Goal: find the share of Pt replaced by Cu at which the maximum zone-centre vibration frequency of Pt (fcc) reaches 248.74 cm⁻¹, within 3.00 cm⁻¹. Calculated with PET-OMAD-S in UPET. Settings are limited to 0, 25, 50, 75 and 100 %. Other values cannot be run.

Run 1, at 0 %, gives 195.59 cm⁻¹. The first run used the setting at one end of the range. Its value was too low. Only settings on one side are left, so 25 % is next. It gives 204.48 cm⁻¹. Closer, still short. Further to 75 %. Result: 234.17 cm⁻¹. By a straight line through the last two points, the target lies at about 100 %. The run at 100 %, the closest setting available, gives 250.60 cm⁻¹. The result is within the tolerance. The search is finished after four runs.